This section describes a search among 15 crystals of space group I4/mmm for an elastic constant C33 of 332 GPa, within a tolerance of 20 GPa. Each candidate was calculated in turn with MACE-MPA-0 as implemented in MACE. For each candidate, the volume per atom is already known from earlier calculations, as listed below.

| candidate | volume per atom (Å³) |
|---|---|
| Hf4VC5 | 11.970 |
| SrSi2 | 28.129 |
| Ti2InCu | 16.982 |
| Al2SeO2 | 12.452 |
| Nb2VCN2 | 10.631 |
| TiAl3 | 15.573 |
| NaAgSe | 32.442 |
| Y2Ga5In | 20.644 |
| MgAu2 | 18.245 |
| TiTa2RuPb4O12 | 13.325 |
| Hf2WC3 | 11.714 |
| Zn3N2 | 11.972 |
| Sc2AlN3 | 10.704 |
| Fe12PdPt3 | 13.065 |
| SrGe2 | 29.405 |

Earlier results for crystals of space group I4/mmm show that those with a larger volume per atom mostly have a lower elastic constant C33. We use this to guide the choice of candidates.

Starting with TiTa2RuPb4O12, we obtain an elastic constant C33 of 243 GPa. This is too low, so the next candidate should have a smaller volume per atom. We chose Nb2VCN2, with a volume per atom of 10.631 Å³, which gives 334 GPa. This crystal is the one we were looking for, and the search ends here.